## Searching among films that contain magnesium for a chosen electron affinity

The aim of this search is to find which of 11 films that contain magnesium has an electron affinity of 2.792 eV, within 0.100 eV. The electron affinity is calculated with PBEsol in GPAW 26.7.0 for one candidate at a time.

Earlier calculations provide the band gap of each candidate, and the table below summarises them.

```json
[
  {"candidate": "K2MgCl4(100)", "crystal structure": "I4/mmm", "film": "4.9 Å", "band gap (eV)": 4.8},
  {"candidate": "MgCdTe2(11-20)", "crystal structure": "R3m", "film": "6.9 Å", "band gap (eV)": 1.9},
  {"candidate": "MgO(001)", "crystal structure": "rock salt", "film": "12.6 Å", "band gap (eV)": 3.7},
  {"candidate": "Mg2Si3GeN6(110)", "crystal structure": "–", "film": "10 Å, Ge at the surface", "band gap (eV)": 2.1},
  {"candidate": "CsMgCl3(10-10)", "crystal structure": "P6_3/mmc", "film": "6.2 Å", "band gap (eV)": 5.1},
  {"candidate": "MgGeAs2(110)", "crystal structure": "I-42d", "film": "6.3 Å", "band gap (eV)": 0.4},
  {"candidate": "MgCdTeS(11-20)", "crystal structure": "–", "film": "8 Å, Te at the surface", "band gap (eV)": 1.3},
  {"candidate": "MgSiN2(11-20)", "crystal structure": "P3m1", "film": "7.7 Å", "band gap (eV)": 1.7},
  {"candidate": "MgZn3S4(11-20)", "crystal structure": "P3m1", "film": "5.7 Å", "band gap (eV)": 2.9},
  {"candidate": "MgZnS2(001)", "crystal structure": "–", "film": "10 Å, Zn at the surface", "band gap (eV)": 0.4},
  {"candidate": "MgZnTe2(11-20)", "crystal structure": "P3m1", "film": "4.4 Å", "band gap (eV)": 2.8}
]
```

Earlier results suggest a useful rule for films that contain magnesium: where the band gap is larger, the electron affinity is mostly smaller. The search followed this rule in choosing candidates.

The first calculation is made for CsMgCl3(10-10) and gives 1.095 eV.

With the result too low, MgZn3S4(11-20) is chosen next for its smaller band gap of 2.9 eV. It gives 3.331 eV.

The last two results define a straight line that reaches the target at a band gap of about 3.4 eV. Of the candidates not yet calculated, MgO(001) (3.7 eV) is closest, and its result is 1.556 eV.

Within the three runs that were made, no crystal reached the target. The remaining window for the band gap, bounded by 2.9 eV below and 3.7 eV above, follows from the results and from the rule that directed the search, and none of the untried candidates lies inside it. The nearest value obtained was that of MgZn3S4(11-20), 3.331 eV.